# Finding the right biaxial strain in the (100) plane for the volume per atom of MoB (Cmcm)

The question was at which biaxial strain in the (100) plane the volume per atom of MoB (Cmcm) reaches 10.10 Å³, to within 0.01 Å³. I've tried to answer it with PBEsol calculations in the unnamed plane-wave code. Bear in mind that the only settings available for runs are -0.5, 0, +0.5 and +1 %.

To begin with I did a run at +1 % and got 10.29 Å³.

Because stretching a crystal usually gives it more volume, a value that is too high tells you which side of the range to search. I therefore went to +0.5 % and got 10.23 Å³.

Drawing a straight line through the last two results gives about -0.58 % for the target. The closest setting I could use was -0.5 %, and there the result was 10.10 Å³.

That falls within the tolerance, so no further runs were needed.